Which strain along [11-20] under uniaxial stress gives AlN (wurtzite) a minimum direct gap of 4.40 eV? A result within 0.01 eV counts as a hit. Runs are made with PBE+D3 in CP2K. The runs are limited to -0.75, 0, +0.75 and +1.5 %.

We begin with 0 %. This gives 4.45 eV.

Too high so far. A single run cannot show the direction. We therefore try -0.75 %, which gives 4.51 eV.

A linear estimate from the last two runs points to about +0.63 %. We take the nearest setting, +0.75 %. The result is 4.40 eV.

This value is close enough to the target. No further runs are needed.